Using PET-OMat-S in UPET, candidates from 13 crystals of space group P-6m2 are calculated one after the other until one has an elastic constant C12 within 7.00 GPa of 58.05 GPa. Volumes per atom for each candidate, from earlier calculations:

| candidate | volume per atom (Å³) |
|---|---|
| TiAlW | 16.1 |
| Y2Sc2Si3 | 25.5 |
| ZrTaInC | 17.0 |
| NiCu6Pt | 12.3 |
| TiTa8AlC6 | 13.1 |
| Rb2HfCdTe4 | 42.7 |
| NiRh5 | 13.7 |
| ScTaMn4 | 13.4 |
| Na3I2Br | 32.7 |
| Sc2InBi3 | 30.1 |
| NiIr5 | 14.0 |
| Ti2VCo2Ge | 13.6 |
| Ba2ScAsC | 30.4 |

Previous data on crystals of space group P-6m2 link a larger volume per atom to a lower elastic constant C12 in most cases, and that steers which candidate comes next.

The search starts with ZrTaInC, whose elastic constant C12 comes out at 73.45 GPa.

Too high. Next is Y2Sc2Si3, which has a larger volume per atom (25.5 Å³), giving 59.63 GPa.

Found it. This crystal meets the tolerance after two runs.